# Screening crystals of four elements for a specified maximum zone-centre phonon frequency without LO shift

Among 9 crystals of four elements, a maximum zone-centre phonon frequency without LO shift of 560.8 cm⁻¹, within 10.0 cm⁻¹, is sought. Each candidate is calculated in turn with MACE-MPA-0 in MACE.

Earlier calculations give the volume per atom for each candidate, as follows.

```
candidate,volume per atom (Å³)
Li2ScRhO4 (P-3m1),12.639
InAgSi2O6 (I-42m),9.561
Zr2TiNb2N5 (R-3m),11.181
LaYGa2O6 (P3m1),12.625
Ga7As3PN3 (R3m),17.948
NaCu3SO (R3m),18.798
Li4Te6CO (P-62m),23.600
Al3CuPtIr (P4mm),13.738
Nb3CrC2N2 (P-6m2),10.726
```

The choice is guided by earlier results for crystals of four elements: a larger volume per atom usually comes with a lower maximum zone-centre phonon frequency without LO shift.

The first candidate is Li2ScRhO4, with a maximum zone-centre phonon frequency without LO shift of 826.4 cm⁻¹.

This is too high, so the next candidate has a larger volume per atom: NaCu3SO, with 18.798 Å³. It gives 560.2 cm⁻¹.

This meets the target within the tolerance, so the search ends here with this crystal.